Among 11 crystals of the NiAs type, a crystal with a Young's modulus of 209.0 GPa is sought, with a tolerance of 20.0 GPa. Each candidate is calculated in turn, using r2SCAN in VASP.

The candidates are listed below together with their formation energy. Each value is taken from earlier calculations.

| candidate | formation energy (eV/atom) |
|---|---|
| TaC | −0.383 |
| AuSi | 0.210 |
| VN | −1.252 |
| NbSe | −0.664 |
| PdGe | −0.328 |
| NbS | −1.079 |
| PtAs | −0.274 |
| TiSi | −0.488 |
| AuPb | −0.118 |
| InAu | −0.280 |
| MoP | −0.638 |

Earlier results for crystals of the NiAs type point to a relation between formation energy and Young's modulus. A higher formation energy mostly comes with a lower Young's modulus. The search is guided by this relation.

1. The first candidate, NbS, gives 267.1 GPa.
2. Since the result is too high, NbSe is chosen next for its higher formation energy of −0.664 eV/atom. It yields 209.1 GPa.

This crystal is therefore the one that was sought.